Our goal here: a volume per atom of 9.94 Å³ for HfMo3N4 (P-3m1), within 0.03 Å³, by choosing the right biaxial strain in the (0001) plane. All runs are done with SevenNet-0 in SevenNet. You can pick from -4.5, -3, -1.5 and 0 %, and no other settings are possible for the runs.

The first run, at 0 %, gives 10.57 Å³.

A value that is too high has to be corrected, and because stretching a crystal usually gives it more volume, the correction means going to −3 %. That run gives 10.14 Å³.

Fitting a straight line to the last two points gives about −4.4 %. The closest setting we can use is −4.5 %, with a result of 9.92 Å³.

This is within the tolerance of the target, so the search stops here.